Here the goal is a mean nearest-neighbour distance of 1.7335 Å for Si5GeN8 (Pm), within 0.0008 Å, and the setting to vary is biaxial strain in the (100) plane. All runs use SevenNet-l3i5 in SevenNet. As for the grid, it covers -2.4, -1.6, -0.8 and 0 % and nothing in between, since no other settings could be run.

First try: 0 %, which gives 1.7501 Å. Given that stretching a crystal usually moves its atoms apart and that the result is too high, -1.6 % is next. That run returned 1.7396 Å. Drawing a straight line through the last two points puts the target near -2.53 %. At -2.4 %, the closest setting available, the result is 1.7338 Å. That is within tolerance of the target, so the search stops here.

Below is each run mentioned above, listed in the order it was made.

| strain (%) | mean nearest-neighbour distance (Å) |
|---|---|
| 0 | 1.7501 |
| -1.6 | 1.7396 |
| -2.4 | 1.7338 |